This section looks for the strain along [010] under uniaxial stress at which the mean nearest-neighbour distance of Li2PdO2 (Immm) is 1.958 Å, within 0.001 Å. All runs use LAK in VASP 6.6.1. The accessible settings are limited to -2.25, -1.5, -0.75 and 0 %, and no intermediate values can be run.

At 0 %, the first run gives 1.972 Å.

Physically, stretching a crystal usually moves its atoms apart. The value so far being too high, the next run uses -0.75 % and produces 1.961 Å.

Right direction, but not far enough yet. At -1.5 %, further along, the result is 1.956 Å.

The search ends without a match. Settings -1.5 % and -0.75 % are neighbours, and their results bracket the target of 1.958 Å, yet both fall outside the tolerance. Of the two, -1.5 % comes closest at 1.956 Å. Linear interpolation places the target at about -1.20 %.